For VAg3O4 (C2/c), the biaxial strain in the (001) plane was sought at which the band gap equalled 0.92 eV to within 0.01 eV. The runs used PBEsol in VASP 6.6.1. The set of settings at which runs could be made was restricted to -1.5, 0, +1.5 and +3 %.

The search began at 0 %, which gave 0.81 eV. As the value fell short of the target and one run could not show the direction, a second run was made at -1.5 %. It returned 0.78 eV. The previous step moved away from the target, so the search turned to +1.5 %, on the other side. This gave 0.85 eV. The change was in the right direction but too small. A run further on, at +3 %, gave 0.92 eV. This was within the tolerance of the target, and the search ended after four runs.